Selecting among crystals that contain barium by formation energy

The search asks which of 10 crystals that contain barium has a formation energy of −2.488 eV/atom, within 0.060 eV/atom. The formation energy is calculated with MACE-MPA-0 in MACE 0.3.16, one candidate at a time. The table below shows the volume per atom of every candidate, as known from earlier calculations.

| candidate | volume per atom (Å³) |
|---|---|
| BaTiS3 (cubic perovskite) | 22.4 |
| BaNiCuP2 (I-4m2) | 19.3 |
| Ba2TlRuO6 (Fm-3m) | 15.2 |
| Ba3HfSn2O9 (Cmmm) | 14.7 |
| BaCdSeO (Pm) | 25.3 |
| BaSnTeO2 (P4/mmm) | 23.7 |
| Ba2TaBiS6 (Fm-3m) | 27.6 |
| Ba2TaSnO6 (Fm-3m) | 15.4 |
| BaSrZrSnO6 (P4/mmm) | 14.7 |
| Ba2LaRuO6 (C2/m) | 16.1 |

For crystals that contain barium, earlier results show that the volume per atom and the formation energy mostly rise together, with a larger volume per atom usually meaning a higher formation energy. This pattern guided which candidates were tried. The search begins with BaSrZrSnO6, and the calculation gives −2.851 eV/atom. Since the value lies below the target, the search moves to a larger volume per atom and takes Ba2LaRuO6 (16.1 Å³), which yields −2.521 eV/atom. With this the search ended, since this crystal meets the target of −2.488 eV/atom, after two runs in total.